## Target density of SiO2 (P3_121): determination of the share of Si replaced by Ti

Calculations with PBE in the unnamed plane-wave code determine the share of Si replaced by Ti at which the density of SiO2 (P3_121) comes to 2.403 g/cm³, within 0.010 g/cm³. The accessible settings are limited to 0, 33.3, 66.7 and 100 %.

A first run at 100 % yields 2.201 g/cm³. With the first run at an extreme setting giving too low a value, the search can continue on one side only. It continues with 33.3 %, which gives 2.407 g/cm³. The result is within the tolerance, so the search stops here, after two runs.